Which of these 9 crystals that contain indium reaches a density of 4.52 g/cm³, within 0.08 g/cm³? We find out by running PBE in VASP on one candidate after another. The table below gives the mean atomic mass of each candidate, which is known beforehand.

| candidate | structure | mean atomic mass (u) |
|---|---|---|
| In2Bi | P6/mmm | 146 |
| BaIn2SbP | P6_3mc | 104 |
| Ga2InSb2P | P3m1 | 88 |
| Sc2In2CdHgC4 | P-4m2 | 68 |
| Al3GaIn2As6 | Cm | 69 |
| Li2In2Sn2Sb3As | Fmm2 | 92 |
| Al3InP4 | Amm2 | 40 |
| GaIn3Sb2P2 | R3m | 90 |
| In2CdTe4 | Ama2 | 122 |

Earlier results give a guide for crystals that contain indium: when the mean atomic mass is higher, the density is mostly higher as well.

1. Starting with BaIn2SbP, we get 5.22 g/cm³.
2. The value is too high. Going to a lower mean atomic mass, the next candidate is Ga2InSb2P at 88 u, giving 5.06 g/cm³.
3. Since the result is above the target, we pick Al3GaIn2As6, with a lower mean atomic mass of 69 u. Result: 4.52 g/cm³.

This crystal meets the target, and we stop after three runs.